For TiSiC2 (R3m), we search for the biaxial strain in the (0001) plane that brings the strain normal to the plane to 1.044 %, allowing a deviation of 0.100 %. All runs use PBEsol in VASP. Only the following settings are available for runs: -2, -1, +1 and +2 %.

The run at -1 % comes first and gives 0.541 %.

At this stage the value is too low. Physics helps with the next step: a crystal that is stretched in a plane usually gets thinner across it. We therefore choose -2 %, which gives 1.075 %. That is within the tolerance, and the search is complete.